Finding the pressure that gives TiPd4Ge (P-6m2) the wanted mean nearest-neighbour distance

At which pressure does the mean nearest-neighbour distance of TiPd4Ge (P-6m2) reach 2.534 Å, within 0.002 Å? To answer this, we ran PBEsol calculations in VASP. Keep in mind that results exist only at 0, 3, 6 and 9 GPa.

We start at 0 GPa, which gives 2.556 Å. The value so far is too high. Since pressure usually brings the atoms closer together, the next setting to try is 3 GPa, which gives 2.544 Å.

Going by a straight line through the last two runs, the target should be at about 5.5 GPa. Running at the nearest setting, 6 GPa, gives 2.533 Å. It is within the tolerance, so the search is done after three runs.

All runs mentioned so far are collected below, in the order they were carried out.

```
pressure (GPa)  mean nearest-neighbour distance (Å)
0                                             2.556
3                                             2.544
6                                             2.533
```